To find the pressure giving Al2Ga2InSb5 (Imm2) a lattice parameter c of 31.0625 Å (tolerance 0.0500 Å), a series of PBEsol calculations was run in VASP. Permitted settings for the runs: 0, 2, 4 and 6 GPa.

A first calculation at 4 GPa yields 30.3432 Å. So far the value is too low. It is known that pressure usually shortens the lattice parameters. The next setting is therefore 0 GPa, which gives 31.0357 Å. This is within the tolerance, and the search ends.